### Matching a target Debye temperature among crystals that contain magnesium

Among 15 crystals that contain magnesium, which one comes to a Debye temperature of 526.4 K, within 20.0 K? To find out, SevenNet-0+D3(BJ) calculations are run in SevenNet 0.13.0, one crystal at a time. For each candidate, the mean nearest-neighbour distance is already available from earlier work. The table lists them.

```
candidate     structure  mean nearest-neighbour distance (Å)
MgZnGa4O8         F-43m                                 1.99
Mg4Si3GeN8           P1                                 1.83
Mg4Zr2SiSnN8         P1                                 1.97
MgZnCd2Se4         P3m1                                 2.55
Mg2ZrTi3O10          Cm                                 1.92
Mg4ZnCdO6          P2/m                                 2.12
BaMgAg2P2O8       P-3m1                                 1.81
Mg2CdSnO4            Pm                                 2.09
MgGeO3              R32                                 1.94
MgCdHg2Te4           Pc                                 2.80
MgCdTe2             R3m                                 2.78
Rb2BaMgP2O8       P-3m1                                 1.86
MgHf2O5            Cmcm                                 2.02
Mg2HfGeO6            R3                                 1.97
MgZnCd2O4          P3m1                                 2.04
```

In previous results for crystals that contain magnesium, the Debye temperature is mostly lower when the mean nearest-neighbour distance is larger. That trend guides which candidate to try.

1. The search begins with MgCdTe2, whose Debye temperature is 141.2 K.
2. The value falls short, so the next choice is Mg2CdSnO4, with a smaller mean nearest-neighbour distance of 2.09 Å. It comes out at 377.5 K.
3. Since the value lies below the target, we take Mg4Si3GeN8, whose mean nearest-neighbour distance is smaller at 1.83 Å. Its result is 754.4 K.
4. The linear estimate from the last two results is a mean nearest-neighbour distance of about 1.99 Å. The closest remaining candidate is MgZnGa4O8 (1.99 Å). It gives 522.6 K.

This crystal is the one that was looked for, so the search stops here.